# In-plane stress of SrSnO3 (I4/mcm) as a function of biaxial strain in the (001) plane

For SrSnO3 (I4/mcm), the biaxial strain in the (001) plane is sought at which the in-plane stress equals 4.13 GPa to within 0.90 GPa. Each run uses HSE06 in VASP 6.6.1. The available settings are limited to -3, -1.5, +1.5 and +3 %.

The search begins at +3 %, with a result of 7.80 GPa. Given that more stretching needs more tensile stress and that the present value is too high, the next run uses −1.5 %. Its result is −4.57 GPa. A straight line through the last two runs reaches the target at about +1.7 %. The nearest available setting is +1.5 %, which gives 4.11 GPa. This meets the target of 4.13 GPa within the tolerance, and no further runs are needed.

The following table collects every run described above, ordered as they were carried out.

```
strain (%)	in-plane stress (GPa)
3	7.80
-1.5	-4.57
1.5	4.11
```